This search covers 11 crystals that contain tin. The target is a formation energy of −0.66 eV/atom, within 0.08 eV/atom. PBE+U calculations in VASP are run for one candidate at a time. Below, the candidates are listed with their known mean atomic mass.

```
candidate            mean atomic mass (u)
V2SnO5 (Cmc2_1)                        38
VSnBiO5 (P-1)                          57
KVSn3O8 (Cm)                           44
GdMn6Sn6 (P6/mmm)                      92
Eu3Au4Sn4 (I-43m)                     156
Eu5AgSn3 (P6_3/mcm)                   136
GdCu2Sn2 (P4/nmm)                     104
Cr2In6SnO8 (Immm)                      61
GdRh4Ge4Sn2 (I-42m)                   100
GdNiSn (Pnma)                         112
CaCrSnO5 (C2/c)                        36
```

For crystals that contain tin, earlier results link the mean atomic mass and the formation energy. Where the mean atomic mass is higher, the formation energy is mostly higher. This guides the selection.

1. The calculation for KVSn3O8 comes first. It yields −2.19 eV/atom.
2. The result falls short of the target. So we choose GdNiSn, whose mean atomic mass is higher at 112 u. Its result is −0.63 eV/atom.

This is the crystal that was looked for. No further candidates need to be checked.